Search over biaxial strain in the (10-10) plane for the target volume per atom of SiC (P6_3mc)

The task is to determine the biaxial strain in the (10-10) plane that brings the volume per atom of SiC (P6_3mc) to 10.670 Å³ within 0.020 Å³. All runs use PBE in GPAW. The set of permitted settings is -1, -0.5, 0, +0.5 and +1 %. Runs outside this set are not possible.

Starting at 0 %, the calculation gives 10.547 Å³. Value so far: too low. Known behaviour: stretching a crystal usually gives it more volume. Next setting: +0.5 %, result 10.635 Å³.

Correct direction, insufficient step. Next: +1 %. Result: 10.725 Å³. The results for the adjacent settings +0.5 % and +1 % enclose 10.670 Å³, yet each lies outside the tolerance. The closest result belongs to +0.5 % and amounts to 10.635 Å³. Joining the two results by a straight line gives an estimate of about +0.69 % for the target.